Which of 10 crystals that contain nickel has a maximum zone-centre phonon frequency without LO shift of 224 cm⁻¹, within 8 cm⁻¹? To answer this, the maximum zone-centre phonon frequency without LO shift is calculated for one candidate at a time with HSE06 in the unnamed plane-wave code.

The following table lists the mean nearest-neighbour distance of each candidate, known from earlier calculations.

| candidate | mean nearest-neighbour distance (Å) |
|---|---|
| In2Ni6C (Fm-3m) | 2.054 |
| NiCuPd4Sn2 (Pmmm) | 2.700 |
| InNi2Au (P4/mmm) | 2.688 |
| InNi4Ge3 (Im-3m) | 2.577 |
| NiIrSi2 (Pmm2) | 2.352 |
| InNiAuSn (P3m1) | 2.622 |
| Al3NiAg2 (P4/mmm) | 2.645 |
| Al3NiCu2 (P4/mmm) | 2.525 |
| Sr2NiCuP2 (P-6m2) | 2.594 |
| NiSi2 (fluorite) | 2.332 |

Previous results show a trend within crystals that contain nickel: a larger mean nearest-neighbour distance mostly goes with a lower maximum zone-centre phonon frequency without LO shift. The search uses this to choose.

First in line is NiCuPd4Sn2. Its calculated maximum zone-centre phonon frequency without LO shift is 215 cm⁻¹.

A smaller mean nearest-neighbour distance is needed after this low result, and InNi2Au, at 2.688 Å, is calculated next, giving 219 cm⁻¹.

That crystal meets the target of 224 cm⁻¹, and the search stops here.